Which of 12 crystals of space group R-3m has a maximum zone-centre phonon frequency without LO shift of 710.1 cm⁻¹, within 20.0 cm⁻¹? To answer this, we calculate the maximum zone-centre phonon frequency without LO shift with MACE-MPA-0 in MACE 0.3.16, one candidate at a time.

The following table shows the bulk modulus of the candidates, as found in earlier calculations.

```
candidate   bulk modulus (GPa)
Hf2Ti2C3N                265.2
Al2Ga2CoAu                91.5
Zr5As3C2                 150.8
Hf3NbC4                  292.2
NbAlN2                   264.3
Al2Cu3Ag3                108.9
LuSiO                    136.3
InAuO2                   107.6
ZrCrN2                   222.0
MgSiAs2                   73.9
Mg4CdTe4Se                44.4
YSc2Al2N5                203.4
```

For crystals of space group R-3m, a higher bulk modulus has mostly gone together with a higher maximum zone-centre phonon frequency without LO shift in earlier results. We use this to decide which candidate to try.

1. The first candidate is InAuO2, with a maximum zone-centre phonon frequency without LO shift of 531.9 cm⁻¹.
2. As the value falls short of the target, a crystal with a higher bulk modulus is chosen next. This is YSc2Al2N5, at 203.4 GPa, and the result is 667.9 cm⁻¹.
3. A straight line through the last two results puts the target at a bulk modulus of about 233.1 GPa. Of the remaining candidates, ZrCrN2 comes nearest, with 222.0 GPa, and gives 461.4 cm⁻¹.
4. Contrary to the rule of thumb, ZrCrN2 takes us further from the target. This shows that the bulk modulus is not the only thing that matters, and we go on. As the value falls short of the target, a crystal with a higher bulk modulus is chosen next. This is Hf3NbC4, at 292.2 GPa, and the result is 695.3 cm⁻¹.

This matches the target within the tolerance, so this crystal is the one we were looking for.